Which of the crystals of space group Pm has the wanted band gap

We look for a band gap of 2.5 eV, within 0.1 eV, among 11 crystals of space group Pm. Each candidate gets its own HSE06@PBE calculation in GPAW. Before these calculations, the structures had been relaxed with PBEsol. Already known for all candidates is the mean atomic mass, listed here:

| candidate | mean atomic mass (u) |
|---|---|
| Zr3HfO8 | 48.3 |
| Zn6WTeN8 | 51.0 |
| ZrSi4GeN8 | 27.7 |
| Zr3HfSe8 | 90.3 |
| Mg2ZnCdS2O2 | 40.3 |
| Al3GaO6 | 24.7 |
| Lu3AlO6 | 64.8 |
| Zr3HfS8 | 59.1 |
| MgZn2SnO4 | 42.2 |
| Ge2SeSO6 | 35.2 |
| Ge6Te2Se3S | 80.0 |

Among crystals of space group Pm, those with a higher mean atomic mass mostly have a smaller band gap. We use this trend to choose the next candidate.

We start with Ge6Te2Se3S, which gives 0.5 eV. The value falls short. A lower mean atomic mass should help, so Zr3HfS8 (59.1 u) is next. It gives 2.0 eV. A straight line through the two latest results hits the target at a mean atomic mass of roughly 52.1 u. The best match left is Zn6WTeN8 with 51.0 u. Its value is 2.5 eV. Its result meets the target of 2.5 eV. This crystal is the answer.